At which biaxial strain in its plane does ZrHfTiSe6 (single layer) attain a film height of 3.077 Å, to within 0.004 Å? This was determined from PBEsol calculations performed with GPAW. Calculations are available only at the following settings: -0.75, 0, +0.75 and +1.5 %.

The first setting, 0 %, gives a value of 3.127 Å. As the result lies above the target and a single run does not indicate which way to proceed, we tried -0.75 %, which gives 3.160 Å.

The previous change moved the value away from the target. A run on the opposite side, at +0.75 %, yields 3.101 Å. Drawing a straight line through the two most recent runs gives an estimate of about +1.36 %. The nearest setting available is +1.5 %, which yields 3.077 Å. This lies within the tolerance of the target value, and the search therefore stops here.